### Selecting one of the crystals of space group Pm that contain selenium by its formation energy

Among 11 crystals of space group Pm that contain selenium, I looked for one with a formation energy of -0.473 eV/atom within 0.030 eV/atom, calculating the formation energy with PBE+D3(BJ) in VASP 6.6.1 for one candidate at a time.

The following table gives the previously calculated volume per atom for each candidate.

```
candidate    volume per atom (Å³)
WSnSeS3                     21.15
Ti4Te2Se5S                  21.94
Ta2Mo2Se3S5                 19.03
Sb2Te2Se                    29.77
BiSb6AsSe12                 26.02
GaIn3Se4                    28.00
HfPdTe2Se2                  23.95
NbWSe2S2                    19.12
WMo3Se4S4                   18.59
Ta2Re2Se3S5                 18.60
NbW3Se4S4                   18.88
```

Earlier results for crystals of space group Pm that contain selenium show that those with a larger volume per atom mostly have a higher formation energy. I used this trend to guide the choice of candidates.

My first calculation was for WMo3Se4S4, giving -0.822 eV/atom. This is too low, so I turned to a crystal with a larger volume per atom: HfPdTe2Se2, whose volume per atom is 23.95 Å³. It gave -0.623 eV/atom. A linear estimate from the last two results places the target near a volume per atom of 27.99 Å³. The nearest remaining candidate is GaIn3Se4, with 28.00 Å³, which gave -0.485 eV/atom. This crystal is therefore the one I was looking for.